The question is which biaxial strain in the (001) plane brings the band gap of PbTiO3 (P4mm) to 3.030 eV, within 0.004 eV. Each run uses r2SCANh in VASP. Structural relaxation used a different method, PBE. The search is limited to runs at -2, -1, 0, +1 and +2 %.

A first calculation at 0 % yields 3.049 eV.

This is above the target. To find the direction, a second run follows at +2 %, giving 3.000 eV.

A linear estimate from the last two runs puts the target near +0.8 %. The closest setting, +1 %, yields 3.028 eV.

The result lies within tolerance, and the search is complete after three runs.